Of 11 crystals that contain titanium, which reaches a density of 4.2 g/cm³ (tolerance 0.2 g/cm³)? Each candidate is calculated in turn with TPSS in VASP 6.6.1. The table gives the known mean atomic mass of each candidate.

```
candidate          structure  mean atomic mass (u)
TiSO5                   Pnma                  22.8
TiSnPb2O6               I4mm                  67.7
La2TiRuO6             P4/mmm                  52.3
Ba2TiPbO6               Amm2                  62.6
TiPbSe3     cubic perovskite                  98.4
TiCo               CsCl type                  53.4
TiMoSi                  P3m1                  57.3
TiMoN                   P3m1                  52.6
Ti3AlC                 Pm-3m                  36.5
PbTiO3                  P4mm                  60.6
Sr3Ti2SnO9            P4/mmm                  41.4
```

Guide for the search: in crystals that contain titanium, earlier results pair a higher mean atomic mass mostly with a higher density.

1. First run on PbTiO3: 8.1 g/cm³.
2. A lower mean atomic mass should lower the result. Candidate TiSO5 (22.8 u) gives 2.7 g/cm³.
3. Straight-line estimate: mean atomic mass 33.3 u. Next: Ti3AlC, at 36.5 u. Result 4.2 g/cm³.

That matches the target within tolerance. The search ends with this crystal.